Finding the biaxial strain in the (0001) plane that gives HfTi2CN2 (P3m1) a target volume per atom

At what biaxial strain in the (0001) plane does the volume per atom of HfTi2CN2 (P3m1) come to 10.478 Å³, within 0.020 Å³? To find out, we ran SevenNet-l3i5 calculations in SevenNet at several settings. Runs are only possible at the following settings: -1, 0, +1 and +2 %.

Starting from 0 %, the result is 10.610 Å³.

Our current value is too high. Physics points the way here: stretching a crystal usually gives it more volume. Following that, we moved to -1 % and obtained 10.482 Å³.

This meets the tolerance, and the search is finished.